## Searching among crystals of the Cu3Au type that contain fluorine for a crystal with a target volume per atom

This experiment searches 8 crystals of the Cu3Au type that contain fluorine for a volume per atom of 26.42 Å³, allowing 0.40 Å³ either way. Each candidate is calculated separately with PBE, using VASP 6.6.1. The table gives the known mean atomic mass of all candidates.

| candidate | mean atomic mass (u) |
|---|---|
| Zn3F | 53.8 |
| Pb3F | 160.1 |
| V3F | 43.0 |
| In3F | 90.9 |
| Ir3F | 148.9 |
| Cd3F | 89.1 |
| Hf3F | 138.6 |
| Co3F | 48.9 |

Among crystals of the Cu3Au type that contain fluorine, a higher mean atomic mass has mostly gone together with a larger volume per atom in earlier results. The search uses this as a guide.

The first candidate is Co3F, with a volume per atom of 11.69 Å³. The value is too low, so the search turns to a higher mean atomic mass: Ir3F, at 148.9 u, gives 14.19 Å³. The value is too low. We move to a higher mean atomic mass and take Pb3F (160.1 u), which gives 26.27 Å³. The result matches the target of 26.42 Å³ within the tolerance, and this crystal is the one sought. The search ends after three runs.